Which share of Al replaced by Ga brings the lattice parameter c of Hf4ZnAl6Ag (C2/m) to 9.103 Å, give or take 0.003 Å? Runs with PBEsol in GPAW settle it. The available runs cover 0, 33.3, 83.3 and 100 % and nothing in between.

A first run at 0 % returns 9.137 Å.

An extreme setting was tried first, and the result was too high. The settings on the far side of it do not exist, so the search turns to 33.3 %. This run gives 9.102 Å. This lies close enough to the target to end the search.